The question is at which biaxial strain in the (0001) plane the band gap of AlInS3 (R3c) reaches 1.58 eV, within 0.01 eV. I answered it with PBEsol calculations in Quantum ESPRESSO 7.5. The choice is limited to -1, 0, +1 and +2 %, so any answer has to be one of those.

A first calculation at +2 % comes out at 1.36 eV. Since the opening run sat at an extreme of the available settings and fell short, there is only one direction left to go. The next choice is therefore +1 %, which gives 1.48 eV.

The linear estimate through the last two runs is about +0.2 %. Running the nearest setting, 0 %, gives 1.58 eV. That is within the tolerance, so the search stops here.

Below is a summary of every calculation mentioned above, listed in the order it was done.

```
strain (%)  band gap (eV)
2                    1.36
1                    1.48
0                    1.58
```